To identify a crystal with a substitution energy of 0.666 eV (tolerance 0.080 eV) among 12 point defects in crystals that contain gallium, candidates were calculated sequentially with SevenNet-0 in SevenNet.

Values of change in volume per atom for each candidate, from earlier calculations, are listed below.

```
candidate    crystal structure                                                             defect  change in volume (%)
Al5GaN6                   P3m1                                         Se-doped, cell of 48 atoms                   3.3
AlGa2Sb3                 I-4m2  Zn-doped, −1% biaxial strain in the (001) plane, cell of 30 atoms                  -0.2
AlGa5As6                  P3m1                                         Ge-doped, cell of 36 atoms                   0.2
GaIn5As5P                 P3m1                                          S-doped, cell of 36 atoms                  -0.2
GaCuO2                P6_3/mmc                                         Sn-doped, cell of 32 atoms                   3.1
AlGaAg2Se4                 I-4                                         Cd-doped, cell of 32 atoms                   1.4
Ga2AsP                     R3m                                         Sn-doped, cell of 32 atoms                   0.9
ScGaN2                    P3m1                                         Si-doped, cell of 36 atoms                  -1.4
GaRu3                 P6_3/mmc                                         Sn-doped, cell of 24 atoms                   1.9
Al2Ga2Sb3As                R3m                                         Cd-doped, cell of 32 atoms                   0.9
GaInSbAs                   R3m                                         Cd-doped, cell of 28 atoms                  -0.2
Ga2InAs2P                 P3m1                                         Zn-doped, cell of 24 atoms                  -2.3
```

Earlier results show that substitution energies of point defects in crystals that contain gallium mostly rise with their changes in volume per atom. The choice of candidates follows this. For Cd-doped Al2Ga2Sb3As, the first candidate, the calculated substitution energy is 0.240 eV. The result falls short of the target. The next candidate has a larger change in volume per atom: Cd-doped AlGaAg2Se4 (1.4 %), which gives 0.515 eV. From a straight line through the two most recent results, the target lies at a change in volume per atom of about 1.7 %. The next run is therefore Sn-doped GaRu3 (change in volume per atom 1.9 %), giving 0.658 eV. This is the required crystal. The search is complete after three runs.